Screening crystals that contain sulfur for a target density

One candidate at a time, the density of 12 crystals that contain sulfur is calculated with r2SCAN+D4 in VASP 6.6.1 until one comes to 2.035 g/cm³ within 0.100 g/cm³. Known values of mean atomic mass for all candidates are as follows.

```
candidate	structure	mean atomic mass (u)
Sb2TeSeS	R3m	96.43
Bi4Se3SCl4	Pm	103.89
MgS	zinc blende	28.18
MgHgS2	P-4m2	72.25
Lu2SO2	P-3m1	82.80
CsKS	half-Heusler	68.02
GaSb3Te2Se2S2	Cm	91.23
Se3S	Im-3m	67.24
Cd6TeSe3S2	P3m1	91.92
BiS2	P6_3/mmc	91.03
Rb2S	antifluorite	67.67
Si2SeS3	P-3m1	38.55
```

Among crystals that contain sulfur, a higher mean atomic mass has mostly gone with a higher density in earlier results. The choice follows this.

The first candidate is Bi4Se3SCl4, with a density of 6.201 g/cm³. That is too high. The next candidate has a lower mean atomic mass: Se3S (67.24 u), which gives 5.392 g/cm³. Too high, so the search moves to a lower mean atomic mass and takes MgS, with 28.18 u. The result is 2.093 g/cm³. The search ends with this crystal, which meets the target after three runs.